# Setting the minimum direct gap of GaBAs2 (R3m) through the biaxial strain in the (0001) plane

The goal is a minimum direct gap of 0.46 eV for GaBAs2 (R3m), within 0.01 eV. We look for the biaxial strain in the (0001) plane that gives it. The runs use r2SCAN in VASP. The catch is that runs exist for 0, +0.8, +1.6 and +2.4 % and for nothing in between.

The first run is at +0.8 %. It gives 0.53 eV. We are above the target. To learn which way to move, we run at 0 %. The result is 0.60 eV.

Draw a straight line through the last two runs. It hits the target at about +1.60 %. The nearest setting we can use is +1.6 %, and it gives 0.46 eV. This meets the target 0.46 eV within the tolerance. No more runs are needed.